The aim here is to find the biaxial strain in the (001) plane at which the maximum atomic spin moment of HfNbV2O8 (P2/m) reaches 1.343 μB, within 0.003 μB. Calculations with LDA in VASP 6.6.1 provide the answer. Runs are available at 0, +1.5, +3 and +4.5 % and at no other settings.

The search begins at +1.5 %, where the result is 1.308 μB. That is too low, but a single run does not reveal which way to go, so a second run follows at +4.5 %. It gives 1.353 μB. Since the results at +1.5 % and +4.5 % bracket the target, the search moves to +3 %, in between them, and obtains 1.336 μB. Settings +3 % and +4.5 % sit next to each other in the available range, and the target of 1.343 μB falls between their results. Neither is close enough to count, however. The best that can be offered is +3 %, which gives 1.336 μB, together with a linear estimate of about +3.6 % for where the target would be reached.